## Identifying a crystal with a target elastic constant C13 among crystals that contain arsenic

Which of 10 crystals that contain arsenic has an elastic constant C13 of 32 GPa, within 1 GPa? We calculated the elastic constant C13 with LDA in CP2K 2026.2, one candidate at a time. The following table gives the mean nearest-neighbour distance of the candidates, taken from earlier calculations.

| candidate | structure | mean nearest-neighbour distance (Å) |
|---|---|---|
| AlGaSbAs | R3m | 2.49 |
| In4AsP3 | I-42m | 2.54 |
| Al3SbAsP | P3m1 | 2.43 |
| ZnAl2SiAs4 | I-42m | 2.38 |
| MoAsBr | R3m | 2.54 |
| Al2InAs2N | I-4m2 | 2.24 |
| AlGa2As2P | P3m1 | 2.39 |
| AlAsPN | R3m | 2.06 |
| Al2InAsP2 | P3m1 | 2.41 |
| AlIn2Sb2As | P3m1 | 2.62 |

Among crystals that contain arsenic, a larger mean nearest-neighbour distance has mostly been found together with a lower elastic constant C13 in earlier results, and the selection of candidates was guided accordingly.

The calculation for Al3SbAsP, taken first, gives 36 GPa. With the value above the target, the search moved to AlGaSbAs, a crystal with a larger mean nearest-neighbour distance (2.49 Å), which gives 31 GPa. As this value matches the target within the tolerance, the search ends with this crystal, after two runs in total.